Candidates for a given minimum direct gap from crystals of 5 elements

We look for a crystal among 14 crystals of 5 elements whose minimum direct gap is 1.6 eV, to within 0.1 eV. Each candidate is calculated in turn, using SCAN in VASP.

Earlier calculations give the formation energy for every candidate. The following table lists them.

| candidate | structure | formation energy (eV/atom) |
|---|---|---|
| BaSrHfTiO6 | F-43m | -3.63 |
| Mg2BeCd2HgS6 | Pm | -1.01 |
| LaTiAlPbO6 | F-43m | -3.15 |
| ZrAlAg2BO6 | R3m | -2.19 |
| ZrGeSn2Se4S4 | C2 | -0.58 |
| LiTaNbHO6 | R3 | -2.42 |
| BaLaTiAlO6 | F-43m | -3.56 |
| BaSrHfPbO6 | F-43m | -2.81 |
| K2ZrAlBO6 | R3m | -2.87 |
| KCdCClO3 | P-6m2 | -1.67 |
| KCdHCO3 | P-6m2 | -1.35 |
| KCdCO3F | P-6m2 | -1.94 |
| TiGeSn2Se4S4 | C2 | -0.54 |
| BaSrZrHfO6 | F-43m | -3.71 |

For crystals of 5 elements, earlier results link the formation energy and the minimum direct gap. Where the formation energy is higher, the minimum direct gap is mostly smaller. This guides the selection. We start with BaSrHfTiO6. The calculation gives 2.9 eV. The value is above the target. The next candidate needs a higher formation energy. KCdCO3F has -1.94 eV/atom and gives 2.6 eV. The target is lower than this result. A candidate with a higher formation energy is therefore chosen. ZrGeSn2Se4S4, at -0.58 eV/atom, gives 1.7 eV. This is the crystal that was looked for. No further candidates need to be checked.